Crystals of space group Cm that contain sulfur: identification of a crystal with a specified effective hole mass

Task: among 11 crystals of space group Cm that contain sulfur, find one with an effective hole mass of 1.37 mₑ ± 0.04 mₑ. Candidates are calculated one by one with r2SCAN in VASP.

The table below lists the band gap for each candidate, as obtained in earlier calculations.

| candidate | band gap (eV) |
|---|---|
| Mg3ZnCd2Se3S3 | 2.26 |
| Cd5HgSeS5 | 1.10 |
| Mg2Cd6Se5S3 | 1.48 |
| Zn3CdTeSeS2 | 0.92 |
| AlInS3 | 1.97 |
| ZnCd5S6 | 1.64 |
| ZrSi2SnSO7 | 2.33 |
| Hf2Si2SO7 | 3.88 |
| Mg5TeSe3S | 2.18 |
| Cd3Pb9Te6SeS5 | 0.89 |
| Zn2Cd9HgS12 | 1.50 |

The selection was guided by earlier results for crystals of space group Cm that contain sulfur, according to which those with a larger band gap mostly have a larger effective hole mass.

Starting with Mg2Cd6Se5S3, an effective hole mass of 0.42 mₑ is obtained. This is too low, so a crystal with a larger band gap is taken next: Hf2Si2SO7, with 3.88 eV. It gives 1.52 mₑ. Too high. Next is ZrSi2SnSO7, whose band gap is smaller (2.33 eV). Result: 1.37 mₑ. The crystal sought is therefore this one. No further candidates were examined.